## The biaxial strain in its plane at which ZnHgBr4 (single layer) reaches a target effective hole mass

This section records a search for the biaxial strain in its plane that brings the effective hole mass of ZnHgBr4 (single layer) to 0.83 mₑ, with a tolerance of 0.01 mₑ. All runs use PBE+D4 in VASP 6.6.1. Calculations are available only at the following settings: 0, +1.2, +2.4 and +3.6 %.

The search begins at 0 %, which gives 0.78 mₑ. With the first value too low at an end of the available range, all remaining settings lie on one side of it. Next comes +1.2 %, at which the result is 0.83 mₑ. As this falls within the tolerance, the search is complete.